This experiment searches 12 crystals of space group Ama2 for a volume per atom of 11.94 Å³, with a tolerance of 0.50 Å³. The volume per atom of each candidate is obtained separately with PBEsol in VASP. Below is the known mean atomic mass of every candidate.

| candidate | mean atomic mass (u) |
|---|---|
| Ga2PbO4 | 58.66 |
| GaCuHg2S4 | 82.84 |
| Al2CuAgTe4 | 91.97 |
| CaCO3 | 20.02 |
| GaAgSe2 | 83.88 |
| LaZnCo2Ni2 | 73.26 |
| Cu2HgSiTe4 | 108.27 |
| AlCuTe2 | 86.43 |
| ZnIn2Se4 | 87.27 |
| Zn2SiSnAs4 | 72.16 |
| CaCu2GeTe4 | 93.77 |
| ReW2Mo | 162.46 |

For crystals of space group Ama2, previous results show that the volume per atom is mostly larger where the mean atomic mass is higher. The next candidate is chosen with this in mind.

The first candidate is Cu2HgSiTe4, and its volume per atom comes out at 27.46 Å³.

Too high. Moving to a lower mean atomic mass, the search takes CaCO3, whose mean atomic mass is 20.02 u, and obtains 12.23 Å³.

This crystal is therefore the one sought, and no further candidates are examined.